# Setting the volume per atom of TiAl2Bi3O9 (P4/mmm) by varying the pressure

For TiAl2Bi3O9 (P4/mmm), we look for the pressure that brings the volume per atom to 10.743 Å³, within 0.030 Å³. The runs are done with LDA in SIESTA. Runs can only be done at 0, 4, 8 and 12 GPa. Nothing in between is available.

At 8 GPa, the first calculation yields 10.567 Å³. The value so far is too low. Since pressure lowers the volume per atom, the next run moves to 4 GPa, which gives 10.748 Å³. The target of 10.743 Å³ is met within the tolerance, and the search finishes after two runs. Interpolation puts the setting for exactly 10.743 Å³ at roughly 4.11 GPa.